# Search over pressure for a chosen density of Ag (fcc)

At which pressure does the density of Ag (fcc) come to 11.139 g/cm³, within 0.040 g/cm³? This was determined from r2SCAN calculations in VASP 6.6.1. The available settings are limited to 0, 3, 6 and 9 GPa.

The first run, at 0 GPa, gives 10.355 g/cm³. The value so far is too low. Since pressure raises the density, the next run uses 3 GPa, which gives 10.637 g/cm³.

From a straight line through the two most recent results, the target should be met near 8.3 GPa. The run was made at 9 GPa, the nearest possible setting, giving 11.112 g/cm³. The result is close enough to the target of 11.139 g/cm³, and three runs were needed in total.